Tuning the density of HfCd4SnO8 (P2/m) through the pressure

The aim of this part of the work was to locate the pressure for which the density of HfCd4SnO8 (P2/m) equals 8.18 g/cm³ within a tolerance of 0.02 g/cm³. The calculations were carried out with r2SCAN in VASP. Since runs are possible only at 0, 2.5, 5 and 7.5 GPa, the answer is restricted to these values.

We began at 0 GPa, where the calculation yields 8.06 g/cm³. It is known that pressure raises the density. As the current result was too low, this pointed to 5 GPa as the next setting, and the run there gave 8.31 g/cm³. The straight line defined by the last two results crosses the target at approximately 2.4 GPa, so the next run was made at 2.5 GPa, the nearest available setting. It yields 8.19 g/cm³. This value lies within the tolerance, so the search was complete after three runs.